**Pressure as a control parameter for the mean nearest-neighbour distance of In2Te3 (R-3m)**

Calculations at the r2SCAN+D3(BJ) level with the unnamed plane-wave code were used to find the pressure for which the mean nearest-neighbour distance of In2Te3 (R-3m) equals 2.926 Å to within 0.001 Å. Only the settings 0, 0.5, 1 and 2 GPa could be sampled in the calculations.

A first run at 1 GPa gave 2.920 Å. The value obtained so far was too low. Since pressure usually brings the atoms closer together, the search moved to 0.5 GPa, which gave 2.926 Å. This is within the tolerance, and the search was therefore ended.